Finding the biaxial strain in the (0001) plane that gives NdAl3NiPd (P6_3/mmc) the wanted density

At which biaxial strain in the (0001) plane does the density of NdAl3NiPd (P6_3/mmc) reach 6.177 g/cm³, within 0.007 g/cm³? I ran SevenNet-0 calculations in SevenNet to find out. The runs are limited to the following settings: -1.5, -1, -0.5 and 0 %.

First run at -0.5 %: 6.198 g/cm³.

Stretching a crystal usually lowers its density. Given that the value is too high, 0 % is the sensible next setting, and it gives 6.161 g/cm³.

This search ends without a match. The target, 6.177 g/cm³, falls between the results for the neighbouring settings -0.5 % and 0 %, and neither is close enough. 0 % comes nearest, with 6.161 g/cm³. A linear estimate puts the target at roughly -0.22 %.